To identify which of 9 crystals that contain silver had a formation energy of -0.9433 eV/atom within 0.0600 eV/atom, the candidates were calculated individually with PET-MAD-S 1.6+D3(BJ) in UPET 0.3.1.

Previously calculated values of the volume per atom for the candidates were as follows.

```
candidate,volume per atom (Å³)
La3AgSiS7 (P6_3),22.5
ScAgP2S6 (P-31c),21.1
RbAgB2F8 (Amm2),15.3
NbAg3S4 (P-43m),27.2
AgGaS2 (I-42d),21.2
CdAg2SiTe4 (I-42m),31.0
LuAgNF (R3m),14.5
AlCd2AgS4 (I-42m),22.8
NaAgCl2 (P4/mmm),21.3
```

Earlier work on crystals that contain silver had shown a general tendency for a larger volume per atom to accompany a higher formation energy, and the search followed this tendency.

RbAgB2F8 was calculated first, and its formation energy was found to be -2.8593 eV/atom. As the value fell short of the target, the next candidate was NbAg3S4, whose volume per atom was larger at 27.2 Å³. The result was -0.5604 eV/atom. To lower the result, a candidate with a smaller volume per atom was selected, namely AlCd2AgS4 (22.8 Å³). It gave -0.9159 eV/atom. This crystal satisfied the requirement of -0.9433 eV/atom, and the search closed after three runs.